### Screening sheets that contain bismuth for a target in-plane Young's modulus

The search covers 10 sheets that contain bismuth, looking for one with an in-plane Young's modulus of 87 N/m, within 1 N/m. Each candidate is calculated separately with r2SCAN in VASP.

Each candidate's mean nearest-neighbour distance has been calculated before. The values are as follows.

| candidate | mean nearest-neighbour distance (Å) |
|---|---|
| BiTeI | 3.126 |
| BiBrO | 2.617 |
| PbBi2Te4 | 3.140 |
| BiSbTe3 | 3.065 |
| Ge2Bi2S5 | 2.719 |
| BiSbTe2Se | 2.962 |
| Bi2Se3 | 2.903 |
| SnBi2Te4 | 3.107 |
| CdBi2Se4 | 2.847 |
| PbBi2Se4 | 2.946 |

A pattern from earlier results for sheets that contain bismuth helps here: those whose mean nearest-neighbour distance is larger mostly have an in-plane Young's modulus that is lower.

The first candidate is BiBrO, with an in-plane Young's modulus of 91 N/m.

The result lies above the target. We move to a crystal with a larger mean nearest-neighbour distance, Ge2Bi2S5 (2.719 Å), and get 138 N/m.

The value for Ge2Bi2S5 moves the wrong way, showing that more than mean nearest-neighbour distance matters. The search carries on. Since the result is too high, the search turns to BiSbTe3, whose mean nearest-neighbour distance is larger at 3.065 Å. Its result is 58 N/m.

A linear estimate from the last two results points to a mean nearest-neighbour distance near 2.940 Å. The closest remaining candidate is PbBi2Se4, with 2.946 Å, and its result is 86 N/m.

The value lies within the tolerance, which makes this crystal the answer to the search.